Here it is shown how one of 12 crystals of space group Pmm2 can be found with a Fermi velocity within 0.10 ×10⁵ m/s of 3.18 ×10⁵ m/s. Each calculation is made with LDA in FLEUR MaX-R8.1 and covers a single candidate. The crystal structures used here had been relaxed beforehand with a different method, r2SCAN. Each candidate has a known mean atomic mass, and these values are listed in the following table.

<table>
<tr><th>candidate</th><th>mean atomic mass (u)</th></tr>
<tr><td>NiRu3</td><td>90.5</td></tr>
<tr><td>CoNiSiGe</td><td>54.6</td></tr>
<tr><td>RhRu3</td><td>101.5</td></tr>
<tr><td>TiNbN2</td><td>42.2</td></tr>
<tr><td>Ag3Sb</td><td>111.3</td></tr>
<tr><td>IrRu3</td><td>123.9</td></tr>
<tr><td>CuRu3</td><td>91.7</td></tr>
<tr><td>CuPtW2</td><td>156.6</td></tr>
<tr><td>TaMoN2</td><td>76.2</td></tr>
<tr><td>CoPtW2</td><td>155.4</td></tr>
<tr><td>VWN2</td><td>65.7</td></tr>
<tr><td>NiRuWMo</td><td>109.9</td></tr>
</table>

For crystals of space group Pmm2, the mean atomic mass and the Fermi velocity have mostly risen together in earlier results: a higher mean atomic mass went with a higher Fermi velocity. The next candidate is chosen on this basis. A value of 5.82 ×10⁵ m/s is obtained for IrRu3, the first candidate. The value is too high. The next candidate is therefore VWN2, whose mean atomic mass of 65.7 u is lower, and 3.87 ×10⁵ m/s is found for it. A linear estimate from the last two results gives a mean atomic mass of about 45.1 u for the target. Among those left, TiNbN2 is nearest with 42.2 u. It gives 2.80 ×10⁵ m/s. By a linear estimate through the last two points, a mean atomic mass of about 50.5 u would be needed. Of the candidates not yet calculated, CoNiSiGe comes nearest, at 54.6 u, and its result is 3.24 ×10⁵ m/s. This result lies within the tolerance, and the search among the crystals is stopped here after four runs.